Se (P3_221): determination of the biaxial strain in the (10-10) plane required for a specified in-plane stress

This memo sets out a search for the biaxial strain in the (10-10) plane giving Se (P3_221) an in-plane stress of 0.836 GPa within 0.100 GPa, using PBE+D3(BJ) calculations in GPAW 26.7.0. Calculations can only be run at the following settings: -1.6, -0.8, +0.8 and +1.6 %.

The initial run was made at +1.6 % and gave 1.074 GPa.

Because more stretching needs more tensile stress, a value that is too high points towards +0.8 %. That setting is run next and yields 0.545 GPa. No available setting is acceptable. The results for +0.8 % and +1.6 %, adjacent in the range, lie either side of the target of 0.836 GPa but both outside tolerance. +1.6 % gives the nearer value, 1.074 GPa, and linear interpolation suggests about +1.24 %.